Target: density of FeNi6Pt (Fm-3m) equal to 11.42 g/cm³, tolerance 0.01 g/cm³. Variable: strain along [111] under uniaxial stress. Method: PBEsol. Program: VASP 6.6.1. Runs are available only at the following settings: -4.5, -3, -1.5 and 0 %.

Run 1, at -1.5 %: 11.28 g/cm³. Because stretching a crystal usually lowers its density, and the value obtained so far is too low, the search moves to -4.5 %. This run gives 11.42 g/cm³. This value lies within the tolerance around the target of 11.42 g/cm³, so the search stops here.